## CaZn2Sb2 (P-3m1): finding the pressure for a given lattice parameter a

Find the pressure that brings the lattice parameter a of CaZn2Sb2 (P-3m1) to 4.4077 Å within 0.0020 Å. Calculations use r2SCAN in VASP. The available settings are 0, 0.5, 1 and 1.5 GPa. Runs cannot be performed anywhere else.

We start at 0 GPa and obtain 4.4445 Å. The current result is too high. Given that pressure usually shortens the lattice parameters, 0.5 GPa is the sensible next choice, and it yields 4.4322 Å.

A straight line through the last two runs reaches the target at about 1.50 GPa. The nearest available setting is 1.5 GPa, which gives 4.4070 Å. That is close enough to the target, so we stop here.